Finding a target mean nearest-neighbour distance among crystals of three elements

Which of 11 crystals of three elements has a mean nearest-neighbour distance of 2.0054 Å, within 0.0300 Å? The mean nearest-neighbour distance is calculated with PBE in Quantum ESPRESSO, one candidate at a time. Each candidate's mean atomic mass is known beforehand:

| candidate | structure | mean atomic mass (u) |
|---|---|---|
| Ga4As3P | Amm2 | 67 |
| InBP2 | P-4m2 | 47 |
| Mg2Zn3O5 | R3m | 32 |
| SrPt3O4 | Pm-3n | 92 |
| Y2AsN | P3m1 | 67 |
| TiSi3O8 | P3 | 22 |
| MgOsO3 | R-3c | 53 |
| KLaBi | I4/mmm | 129 |
| HgPbS2 | R-3m | 118 |
| TiTaC2 | P4/mmm | 63 |
| MnIr3N | Pm-3m | 129 |

To choose among the candidates, we use what earlier results show for crystals of three elements: a higher mean atomic mass mostly comes with a larger mean nearest-neighbour distance.

For InBP2, the first candidate, the result is 2.1896 Å.

Too high, so a lower mean atomic mass is wanted next. Mg2Zn3O5, with 32 u, gives 1.9921 Å.

This crystal is the one that was looked for, so the search stops here.